The aim was to find the biaxial strain in the (001) plane for which the strain normal to the plane of Al2GaInN4 (Cm) equals 0.744 % within 0.200 %. All runs used SevenNet-0 in SevenNet 0.13.0. Calculations are available only at the following settings: -2, -1, +1 and +2 %.

The search started at -2 % with a result of 1.688 %.

Because a crystal that is stretched in a plane usually gets thinner across it, a value that is too high indicates on which side the target lies. The next run was therefore made at +1 % and yielded -0.851 %.

A linear estimate from the last two results places the target near -0.9 %. At the closest available setting, -1 %, we obtain 0.849 %.

With the target of 0.744 % reproduced within the tolerance, the search is complete.

The table below summarizes all runs described above, in chronological order.

<table>
<tr><th>strain (%)</th><th>normal strain (%)</th></tr>
<tr><td>-2</td><td>1.688</td></tr>
<tr><td>1</td><td>-0.851</td></tr>
<tr><td>-1</td><td>0.849</td></tr>
</table>